Among 16 crystals that contain lanthanum, we look for a formation energy of -0.55 eV/atom, within 0.10 eV/atom. Calculations with PBE in VASP test the candidates one after another.

We already have the mean atomic mass for all candidates:

```
candidate           mean atomic mass (u)
LaYRu4Sb4 (C2/m)                  111.91
LaSc2AlO6 (P3m1)                   35.18
LaY2ScO6 (P3m1)                    45.77
LaYTi2O6 (P4/mmm)                  41.95
LaMnPb2 (I4/mmm)                  152.06
KLaHf2O6 (Amm2)                    63.10
LaPd2Sb2 (P4/nmm)                 119.05
LiLa2NiSb4 (P-4m2)                103.81
Ba2LaNbSe6 (C2/m)                  98.03
LaGaCo5 (P6_3/mmc)                 71.90
SrLaBi (I4/mmm)                   145.17
LaY2AlO6 (Cm)                      43.97
LaGa4Co (Pmma)                     79.46
La2MoSbTe2 (P-4m2)                125.12
LaCoP (P2_13)                      76.27
LaSc3O6 (R3)                       36.98
```

Among crystals that contain lanthanum, a higher mean atomic mass mostly goes with a higher formation energy. Earlier results show this. We use it to pick the next candidate.

1. First up: LaCoP, with a formation energy of -1.01 eV/atom.
2. This falls short. A higher mean atomic mass should help, so Ba2LaNbSe6 is tried. Its mean atomic mass is 98.03 u, its result -1.50 eV/atom.
3. This goes against the rule of thumb. Ba2LaNbSe6 moved the result away from the target. Other factors matter besides mean atomic mass. The search continues. Since the value falls short of the target, the next candidate was chosen with a higher mean atomic mass. This is La2MoSbTe2, at 125.12 u, and the result was -0.61 eV/atom.

It meets the tolerance. This crystal is the answer, found after three runs.